# Screening films with (11-20) faces for a set value of electron affinity

Candidates from a set of 9 films with (11-20) faces are calculated in turn, with LDA in GPAW, until one has an electron affinity within 0.06 eV of 2.23 eV. The crystal structures were relaxed beforehand with PBEsol. Earlier calculations give the band gap for every candidate. The values are as follows.

| candidate | crystal structure | film | band gap (eV) |
|---|---|---|---|
| Al3Ga5In2N10(11-20) | – | 8 Å, In at the surface | 1.406 |
| Al2GaAs2P(11-20) | P3m1 | 4.0 Å | 1.826 |
| Hg3Te2Se(11-20) | P3m1 | 9.1 Å | 0.563 |
| Cd3Hg2Ge5N10(11-20) | – | 8 Å, Hg at the surface | 0.326 |
| TiSiC2(11-20) | P3m1 | 6.5 Å | 0.783 |
| SiGePbC(11-20) | R3m | 3.8 Å | 0.792 |
| Al3B5Sb2N10(11-20) | – | 7 Å, Sb at the surface | 1.889 |
| CsLuS2(11-20) | P6_3/mmc | 9.9 Å | 1.946 |
| LiInTe2(11-20) | P3m1 | 9.0 Å | 0.980 |

Among films with (11-20) faces, a larger band gap has mostly gone with a smaller electron affinity in earlier results. The choice of candidates follows this.

The search starts with Al2GaAs2P(11-20), which gives 3.98 eV. A value above the target calls for a larger band gap. The choice is CsLuS2(11-20), whose band gap is 1.946 eV, and its result is 2.20 eV. This crystal is the one sought, and the search ends.